Finding the strain along [001] under uniaxial stress that gives Na2Se (antifluorite) a chosen volume per atom

The task is to find the strain along [001] under uniaxial stress that brings the volume per atom of Na2Se (antifluorite) to 25.6 Å³, within 0.1 Å³. Each run is an rSCAN calculation in VASP. Only the settings -3, -1.5, 0, +1.5 and +3 % are open to us.

The starting point is +1.5 %. There the value is 26.2 Å³.

At this point the value is too high. A known fact helps here: stretching a crystal usually gives it more volume. It points the search toward -1.5 %. The value for -1.5 % is 25.9 Å³.

The last two runs define a straight line. That line hits the target at roughly -4.5 %. The run at -3 %, the nearest setting, gives 25.6 Å³.

The result is close enough to 25.6 Å³. The search is complete after three runs.